Searching among crystals that contain nitrogen for a given mean nearest-neighbour distance

In this exercise, the mean nearest-neighbour distance of 16 crystals that contain nitrogen is calculated candidate by candidate with PET-MAD-S 1.6 in UPET, until one is found at 2.02 Å within 0.03 Å.

The known values of the mean atomic mass for the candidates are given in the following table.

| candidate | structure | mean atomic mass (u) |
|---|---|---|
| Na4PBr2N | P3m1 | 37 |
| TaW3CN3 | P3m1 | 98 |
| AlBN2 | Pmn2_1 | 16 |
| AlIn2AsN2 | Imm2 | 60 |
| ZnSnN2 | Pca2_1 | 53 |
| Y3MgN | Pm-3m | 61 |
| Al3P2N | P3m1 | 26 |
| Ta2NbN3 | Imm2 | 83 |
| Ga6PN5 | Cm | 43 |
| Al3BN4 | Pm | 18 |
| GaIn2N3 | I-4m2 | 57 |
| NbN | I4_1md | 53 |
| Li2SiN2 | I4/mmm | 14 |
| ZrTi2Ta2N5 | R3m | 62 |
| Ge2SiN4 | I-42d | 33 |
| HfTiMo2N4 | P2/m | 59 |

Among crystals that contain nitrogen, a higher mean atomic mass has mostly gone together with a larger mean nearest-neighbour distance in earlier results. We use this tendency to choose among the candidates.

1. For Al3BN4, the first candidate, the mean nearest-neighbour distance is found to be 1.73 Å.
2. The result falls short of the target. We therefore turn to Ga6PN5, whose mean atomic mass is higher at 43 u, and obtain 1.98 Å.
3. This is too low, so a crystal with a higher mean atomic mass is taken next: ZnSnN2, with a mean atomic mass of 53 u. It gives 2.02 Å.

The value is within the tolerance of the target, and this crystal is the one sought.